I want to find the share of As replaced by P at which CdAs2 (I4_122) has a mean nearest-neighbour distance of 2.34 Å, to within 0.01 Å. The runs use r2SCAN in VASP 6.6.1. Runs are possible only at the following settings: 0, 25, 50, 75 and 100 %.

At 25 % the result is 2.44 Å. Too high so far. Since a single run gives no direction, a second one follows at 75 %, with 2.36 Å.

That moved toward the target without reaching it. Going further, to 100 %, gives 2.34 Å. The target of 2.34 Å is now met within the tolerance, so the search ends after three runs.